Among 12 crystals that contain antimony, one is sought whose shear modulus lies within 2.00 GPa of 40.83 GPa. The shear modulus is obtained candidate by candidate from PBEsol calculations in VASP. The volume per atom of each candidate is known from earlier calculations and is listed below.

| candidate | volume per atom (Å³) |
|---|---|
| Sr3SbN (Pm-3m) | 27.20 |
| Ca2SbI (P3m1) | 37.74 |
| B2SbAs (P3m1) | 15.75 |
| La2SbAs (P4/mmm) | 31.10 |
| Al4GaSb2As3 (R3m) | 25.38 |
| LiSbS2 (P-3m1) | 20.04 |
| Al2GaSb2P (Cm) | 25.80 |
| BaSbPO2 (P4/mmm) | 18.15 |
| InNiSb (half-Heusler) | 19.75 |
| Al3Ga2SbAs4 (R3m) | 24.06 |
| Na3Sb (I4/mmm) | 25.70 |
| Ga5SbAs4 (Cm) | 23.78 |

In earlier results for crystals that contain antimony, those with a larger volume per atom have mostly shown a lower shear modulus. The search makes use of this.

The search begins with B2SbAs, which gives 102.42 GPa. The value lies above the target, so La2SbAs, whose volume per atom of 31.10 Å³ is larger, is calculated next, giving 35.48 GPa. The result falls short of the target. The next candidate is therefore Sr3SbN, whose volume per atom is smaller at 27.20 Å³, and it yields 41.31 GPa. The result falls within the tolerance of the target, so this is the crystal being sought.